Finding the strain along [100] under uniaxial stress that gives AlGa6InN8 (Cm) a chosen mean nearest-neighbour distance

The goal is to find the strain along [100] under uniaxial stress that gives AlGa6InN8 (Cm) a mean nearest-neighbour distance of 1.933 Å, within 0.001 Å. Calculations with PBEsol in VASP 6.6.1 are used for this. We were limited to runs at -3, -1.5, 0, +1.5 and +3 %.

The first run, at 0 %, gives 1.942 Å. So far the result is too high. Since stretching a crystal usually moves its atoms apart, the next setting should be -3 %. The run with -3 % gives 1.929 Å. Following a straight line through the last two points, the target lies near -2.1 %. The next run is therefore at -1.5 %. It gives 1.935 Å. The settings -3 % and -1.5 % are neighbours. The target of 1.933 Å lies between their results. Neither result is within the tolerance. The closest one is -1.5 %, with 1.935 Å. A straight line between the two results reaches the target at about -2.0 %.